## Biaxial strain in the (0001) plane and the effective electron mass of HfS2 (CdI2 type)

For HfS2 (CdI2 type), the biaxial strain in the (0001) plane is varied until the effective electron mass lies within 0.010 mₑ of 0.488 mₑ. The effective electron mass at each setting is calculated with PBE+D3(BJ) in GPAW 26.7.0. Runs are available only at -3, -1.5, 0 and +1.5 %.

Run 1 at 0 %: 0.556 mₑ. Since the result lies above the target and the direction of change is not yet known, a second run follows at −3 %: 0.419 mₑ. From the last two runs, a straight line places the target at roughly −1.5 %, so the nearest available setting, −1.5 %, is run next and gives 0.488 mₑ. With 0.488 mₑ at −1.5 %, the target of 0.488 mₑ is reached after three runs.

The following table gives every run in the sequence in which it was carried out.

| strain (%) | electron mass (mₑ) |
|---|---|
| 0 | 0.556 |
| −3 | 0.419 |
| −1.5 | 0.488 |